**Target maximum zone-centre phonon frequency without LO shift in crystals of space group Pa-3 that contain antimony**

We search 8 crystals of space group Pa-3 that contain antimony for a maximum zone-centre phonon frequency without LO shift of 159.34 cm⁻¹, within 3.00 cm⁻¹. One candidate is calculated at a time, with PBEsol in VASP.

Known mean atomic mass of each candidate:

```
candidate  mean atomic mass (u)
CoSb2                    100.82
InSb                     118.29
GaSb                      95.74
PdSb2                    116.65
SiSb2                     90.54
AlSb                      74.37
AuSb2                    146.83
PtSb2                    146.20
```

The search relies on a rule for crystals of space group Pa-3 that contain antimony. From earlier results, those with a higher mean atomic mass mostly show a lower maximum zone-centre phonon frequency without LO shift.

1. The first candidate is AlSb. Its maximum zone-centre phonon frequency without LO shift comes out as 296.83 cm⁻¹.
2. Too high. We pick a candidate with a higher mean atomic mass, PtSb2 (146.20 u). The result is 195.00 cm⁻¹.
3. The result is above the target. Next is AuSb2, whose mean atomic mass is higher, at 146.83 u. It gives 159.89 cm⁻¹.

This is the one that was looked for. The search stops after three runs.